**Finding the pressure that gives LiCuPbN2 (P-4m2) a chosen lattice parameter c**

For LiCuPbN2 (P-4m2), the task is to find the pressure at which the lattice parameter c equals 4.354 Å to within 0.010 Å. The runs below are PBEsol calculations done in Quantum ESPRESSO 7.5. Keep in mind that the settings are fixed in advance. Only 0, 4, 8 and 12 GPa can be used.

At 0 GPa, the first run gives a value of 4.562 Å. We know that pressure usually shortens the lattice parameters. With the current value too high, this points to 4 GPa as the next setting, which gives 4.482 Å. From the last two runs, a linear estimate gives about 10.4 GPa. The run at 12 GPa, the nearest setting available, yields 4.357 Å. This meets the tolerance, and the search finishes.

For reference, the following table collects every run from this section in the order they were made.

```
pressure (GPa)  c (Å)
0               4.562
4               4.482
12              4.357
```